The question is at which pressure the c-axis Drude plasma energy of NbN (NiAs type) reaches 3.85 eV, within 0.01 eV. We answer it with PBE calculations in VASP 6.6.1. The set of possible runs is limited to 0, 5, 10, 15 and 20 GPa.

Starting at 0 GPa, the result is 3.71 eV. So the opening run was at the edge of the range, and it gave too low a value. There is no room to go further out, which means every remaining candidate is on one side. We take 10 GPa next and get 3.84 eV. This is close enough to the target of 3.85 eV, and we can stop.